**Tuning the band gap of LiAlSi (half-Heusler) by pressure**

At what pressure does LiAlSi (half-Heusler) have a band gap of 0.22 eV, within 0.01 eV? rSCAN runs in GPAW are used to find out. At 0, 2.5, 5 and 7.5 GPa a run is possible, and at no other setting.

Run one: 0 GPa, giving 0.31 eV.

Already at an end of the range, the first run gave a value that is too high. That leaves settings on one side only. Next is 5 GPa, which gives 0.20 eV.

With the target bracketed by 0 GPa and 5 GPa, 2.5 GPa is tried next. Result: 0.26 eV.

With 2.5 GPa and 5 GPa adjacent and the target of 0.22 eV between their results, the search can go no further. Each misses the tolerance. The closer one is 5 GPa, giving 0.20 eV. A line through both results meets the target at about 4.2 GPa.

Listed here in chronological order are all the runs just described.

```
pressure (GPa)  band gap (eV)
0                        0.31
5                        0.20
2.5                      0.26
```